We seek the shear strain between [001] and [100] for which the mean nearest-neighbour distance of La2Ti2O7 (Cmc2_1) equals 1.975 Å within 0.001 Å. The calculations are done with SevenNet-0 using SevenNet. Only the settings 0, +1.5, +3 and +4.5 % were available for the runs.

A first calculation at 0 % returns 1.980 Å. Since the first setting lies at one end of the range, a result that is too high leaves only one side open. The search moves to +3 %. This run gives 1.974 Å. The result falls within the tolerance. In total, the search took two runs. By interpolation, the setting for exactly 1.975 Å is about +2.50 %.